# Finding the strain along [0001] under uniaxial stress that gives MgZnO2 (R-3m) a chosen band gap

At what strain along [0001] under uniaxial stress does the band gap of MgZnO2 (R-3m) come to 2.60 eV, within 0.01 eV? I answered this with PBEsol calculations in VASP 6.6.1. Because the available runs cover just -3, -2, -1 and 0 %, the question can only be answered to the resolution of these settings.

The first run, at -2 %, gives 2.64 eV. As the value is too high and the right direction is not yet known, the next run was at -1 %. It gives 2.60 eV. Since this is within the tolerance, the search stopped at this point, having taken two runs.